The aim is to identify, among 10 films that contain gallium, a crystal with a band gap within 0.07 eV of 2.91 eV. The band gap is obtained with PBEsol in VASP for a single candidate at a time.

Earlier calculations provide the mean nearest-neighbour distance for every candidate. These values are given in the following table.

| candidate | crystal structure | film | mean nearest-neighbour distance (Å) |
|---|---|---|---|
| Al5GaN6(10-10) | P31m | 14.1 Å | 1.86 |
| Sc3Ga2N5(001) | C2/m | 9.8 Å | 2.02 |
| AlGaAu(110) | half-Heusler | 8.5 Å | 2.60 |
| Ga2Sn(001) | – | 7 Å, Ga at the surface | 3.04 |
| GaSb(10-10) | – | 8 Å, Sb at the surface | 2.61 |
| Al2GaP3(010) | Imm2 | 17.4 Å | 2.35 |
| Ga3As2N(100) | Imm2 | 7.5 Å | 2.09 |
| Al4Ga2Sb3As3(11-20) | – | 9 Å, As at the surface | 2.52 |
| GaInO3(100) | C2/m | 12.7 Å | 1.91 |
| Ga3AsP2(010) | Cm | 17.5 Å | 2.36 |

The choice follows a trend seen in earlier results for films that contain gallium, in which a larger mean nearest-neighbour distance mostly goes with a smaller band gap. The first candidate is AlGaAu(110), for which the band gap comes out as 0.00 eV. This is too low, so a crystal with a smaller mean nearest-neighbour distance is taken next: Al5GaN6(10-10), whose mean nearest-neighbour distance is 1.86 Å. It gives 2.95 eV. The search thus ends with this crystal, whose value matches the target of 2.91 eV within the tolerance.